For SrAl4 (I4/mmm) we search for the strain along [001] under uniaxial stress that gives a uniaxial stress of -2.5 GPa within 0.2 GPa. Each run is a PET-MAD-S 1.6 calculation in UPET. The setup allows runs at -3, -1.5, +1.5 and +3 % and at nothing in between.

A first calculation at +1.5 % yields 1.2 GPa. Our last value was too high, and since more stretching needs more tensile stress, we know where to look next. The run at -1.5 % gives -1.3 GPa. A linear estimate from the last two runs points to about -2.9 %. We run at the closest available setting, -3 %, and get -2.6 GPa. That meets the target of -2.5 GPa within the tolerance, so no further runs are needed.